This memo records a search among 11 crystals of space group P-4m2 that contain lead for an elastic constant C13 of 36.88 GPa within 2.00 GPa, calculating one candidate at a time with PET-OMAD-S in UPET.

Candidate mean nearest-neighbour distances from earlier calculations are tabulated below.

\begin{tabular}{lr}
\hline
candidate & mean nearest-neighbour distance (Å) \\
\hline
GeSnPb2 & 2.797 \\
TaGe2Pb & 2.581 \\
GePbC2 & 2.075 \\
SiPb3 & 2.787 \\
SnPbC2 & 2.209 \\
Ge6SnPb5 & 2.719 \\
SnPb2C & 2.532 \\
Ge2SnPb & 2.680 \\
GePb2C & 2.444 \\
Si5Ge6Pb & 2.431 \\
SiPb2C & 2.427 \\
\hline
\end{tabular}

The choice of candidate follows a trend seen in earlier results for crystals of space group P-4m2 that contain lead. There, a larger mean nearest-neighbour distance mostly comes with a lower elastic constant C13.

Starting with SnPbC2, the calculated elastic constant C13 is 84.52 GPa. Since the value exceeds the target, Ge6SnPb5 is chosen next for its larger mean nearest-neighbour distance of 2.719 Å. Result: 35.67 GPa. The target of 36.88 GPa is met by this crystal, and the search stops here.